Goal: among 9 films with (001) faces that contain vanadium, find one with a net spin moment per atom of 0.353 μB (tolerance 0.007 μB). Each candidate is calculated separately in VASP at the PBEsol level.

Earlier calculations give the density of states near the Fermi level of each candidate:

```
candidate,crystal structure,film,DOS within 0.2 eV of the Fermi level (states/eV per atom)
HfVO4(001),P2_1/c,10.2 Å,0.387
VFeMoB4(001),–,"12 Å, V at the surface",0.671
BaSrVO4(001),–,"13 Å, Ba at the surface",0.318
V8Ni5Pd5(001),–,"7 Å, Ni at the surface",1.106
TiVSi(001),–,"7 Å, V at the surface",1.248
VO2(001),P4_2/mnm,4.2 Å,0.361
V(001),bcc,5.9 Å,1.601
V8Pd5Pt5(001),–,"7 Å, Pt at the surface",1.096
SrVPbO4(001),–,"13 Å, Pb at the surface",0.394
```

Earlier results for films with (001) faces that contain vanadium show that those with a higher density of states near the Fermi level mostly have a larger net spin moment per atom. This guides the choice.

The first calculation, for V8Pd5Pt5(001), gives 0.092 μB. The result is below target. Next comes V(001), whose density of states near the Fermi level is higher at 1.601 states/eV per atom, and it gives 0.352 μB. That matches. Search done after two runs.